## Searching crystals that contain barium for one with the wanted mean nearest-neighbour distance

I looked for one of 15 crystals that contain barium with a mean nearest-neighbour distance of 2.0594 Å within 0.0400 Å, calculating the candidates one by one with LDA in the unnamed plane-wave code. We already have the mean atomic mass for all of them, as listed here.

```
candidate	structure	mean atomic mass (u)
BaFeO3	cubic perovskite	48.23
Ba2Se3S	Pc	90.61
BaZrO3	cubic perovskite	55.31
BaCl2	Pnma	69.41
BaSrZrHfO6	Pmmm	59.07
BaPbO3	Imma	78.51
BaCaRu2O6	Imm2	47.55
Ba2Ge5Sn	Amm2	94.56
Ba2GeSn5	Amm2	117.60
BaNaTiBiO6	F-43m	51.32
Ba2TiRuO6	P4/mmm	51.96
Ba2PbBiO6	C2/m	78.68
BaSnO3	cubic perovskite	60.81
BaSrTiSnO6	F-43m	48.75
Ba4I5Cl3	Pm	107.51
```

Past results for crystals that contain barium show the mean atomic mass and mean nearest-neighbour distance rising together for the most part, with a higher mean atomic mass generally meaning a larger mean nearest-neighbour distance. That shaped the order of the search.

I started with BaCl2, which came out at 3.0431 Å.

With the result too high, I turned to BaFeO3, which has a lower mean atomic mass (48.23 u), and obtained 2.0806 Å.

This crystal fits the target, so no further candidates needed checking.